Selection from crystals that contain tungsten on the basis of minimum direct gap

We require a crystal, from 12 crystals that contain tungsten, whose minimum direct gap is 1.85 eV (tolerance 0.05 eV). Each candidate is calculated in turn with Elk 10.4.9 at the LDA level. Structural relaxation was carried out separately, with rev-vdW-DF2, prior to these calculations.

The following table gives the known mean atomic mass for every candidate.

```
candidate	mean atomic mass (u)
W4Te5Se3 (P3m1)	134.2
W2Mo2TeSe7 (P3m1)	103.3
WMoTe2Se2 (P-6m2)	115.5
W2TeSe3 (P3m1)	122.0
WSe2 (P6_3/mmc)	113.9
WSeS (R3m)	98.3
WSe2 (R3m)	113.9
CrWSe4 (P-6m2)	92.0
W4Te7Se (P3m1)	142.3
WS2 (R3m)	82.7
WS2 (P6_3/mmc)	82.7
W3MoTe4Se4 (P3m1)	122.8
```

Among crystals that contain tungsten, a higher mean atomic mass has generally gone with a smaller minimum direct gap in earlier results, and the search is steered accordingly.

WSe2 (P6_3/mmc) was calculated first and gives 1.51 eV. This is below the target, so a crystal with a lower mean atomic mass was chosen next: W2Mo2TeSe7, whose mean atomic mass is 103.3 u. It gives 0.90 eV. The result for W2Mo2TeSe7 does not follow the trend with mean atomic mass, so the mean atomic mass is clearly not all that counts. Next comes WS2 (R3m), chosen for its lower mean atomic mass of 82.7 u because the last result was too low, and it yields 1.86 eV. This is the crystal sought, and the search ends after three runs.